Selection by shear modulus from crystals that contain niobium

The search covers 14 crystals that contain niobium. Shear modulus is calculated successively with PET-OMat-S in UPET until a value within 5.00 GPa of 142.25 GPa is found. Table: volume per atom per candidate, from earlier calculations.

| candidate | structure | volume per atom (Å³) |
|---|---|---|
| TiNb2N3 | C2/m | 10.6 |
| Ta2Nb2VN5 | P-6m2 | 10.6 |
| TaNbAsP | Pmn2_1 | 16.9 |
| ZrHfNb2N4 | Pmm2 | 11.4 |
| Ti3NbN4 | Pm-3m | 10.0 |
| TaNb2V3N6 | P-6 | 10.7 |
| TiTa4NbC6 | P3m1 | 11.1 |
| Nb4SbAsN2 | Pc | 16.0 |
| ZrHfNb2N4 | Cmmm | 11.5 |
| Nb3WO8 | Cmmm | 12.4 |
| Sc2Nb2AgAu | P1 | 19.5 |
| Nb5P6 | P6_3/mcm | 17.2 |
| Ta2NbGe6 | C222 | 16.5 |
| Nb5WMo4 | P4/mmm | 17.0 |

Among crystals that contain niobium, a larger volume per atom has mostly gone with a lower shear modulus in earlier results, and the search uses this.

The first candidate is Nb5WMo4. Its shear modulus is 56.11 GPa.

Since the value is below the target, ZrHfNb2N4 (Cmmm) is chosen for its smaller volume per atom (11.5 Å³). Result: 110.00 GPa.

This is too low, so a crystal with a smaller volume per atom is next: TiNb2N3, with 10.6 Å³. It gives 124.75 GPa.

The value is too low. Ti3NbN4, whose volume per atom is smaller at 10.0 Å³, is calculated next and gives 146.89 GPa.

This crystal is the one that was looked for.